Here the biaxial strain in the (0001) plane is varied until the density of ZnO (wurtzite) lies within 0.007 g/cm³ of 5.523 g/cm³. Every run uses PBE and the program GPAW. The calculations can be carried out only at the following settings: -2.4, -1.6, -0.8 and 0 %.

A first calculation at 0 % yields 5.478 g/cm³. As the current value is too low and stretching a crystal usually lowers its density, the search moves to −1.6 %. This gives 5.575 g/cm³. Drawing a straight line through the two most recent results, we expect the target near −0.74 %. We therefore run at −0.8 %, the closest setting to hand, and obtain 5.526 g/cm³. The value is now close enough to 5.523 g/cm³, and no further runs are needed.